To establish the strain along [001] under uniaxial stress at which the maximum zone-centre phonon frequency without LO shift of NiSi2 (fluorite) equaled 367.41 cm⁻¹ to within 3.00 cm⁻¹, a series of PBEsol calculations was run in VASP 6.6.1. Only the settings -4.5, -3, -1.5 and 0 % were available for the calculations.

A first calculation was performed at 0 % and yielded 329.93 cm⁻¹.

With the first result too low at an end of the available range, all remaining candidates lay on a single side. −1.5 % was tried next and gave 347.58 cm⁻¹.

Drawing a straight line through the last two points gave an estimate of about −3.2 %. The nearest available setting was −3 %, which gave 367.51 cm⁻¹.

The result was accordingly accepted as matching the target of 367.41 cm⁻¹, and the search was stopped.